For AgHF2 (R-3m), the minimum direct gap depends on pressure. Which value gives 1.677 eV, within 0.010 eV? PBEsol calculations in Quantum ESPRESSO decide. Each run must use one of the listed settings. These are 0, 4, 8 and 12 GPa.

At 0 GPa, the first run gives 1.439 eV.

The first run used the setting at one end of the range. Its result was too low. Only settings on one side remain, so 4 GPa comes next. It gives 1.617 eV.

Still short of the target. Going further, to 12 GPa, gives 1.719 eV.

The linear estimate from the last two runs is 8.7 GPa. Nearest to that is 8 GPa, which gives 1.676 eV.

Close enough. The target of 1.677 eV is reached, and the search ends after four runs.